**Screening crystals of space group P2/m that contain oxygen for a given density**

The goal is a crystal with a density of 9.1 g/cm³. A deviation of up to 0.2 g/cm³ is accepted. There are 14 crystals of space group P2/m that contain oxygen to choose from. We calculate them one by one with PBE in SIESTA 5.4.2.

Each candidate is listed below with its known mean atomic mass.

```
candidate  mean atomic mass (u)
TaNbO5                       51
ZnCd5O6                      60
TiTaV2O8                     38
La4SeSO4                     73
ZrW3O8                       64
Co2NiPbO4                    56
Hf3TiO8                      59
HfTiRu2O8                    46
Co2PdPbO4                    62
Co2PtPbO4                    73
Ta2NbWO8                     64
Ba4SnPbO8                    72
Ir3WO8                       74
ZrHf3O8                      63
```

The choice follows a trend seen in earlier results for crystals of space group P2/m that contain oxygen. Those with a higher mean atomic mass mostly have a higher density.

The search begins with Co2PtPbO4, which gives a density of 10.2 g/cm³.

Since the result is too high, ZrW3O8 comes next. Its mean atomic mass of 64 u is lower. The calculation gives 9.0 g/cm³.

This crystal meets the target of 9.1 g/cm³. No more candidates need testing.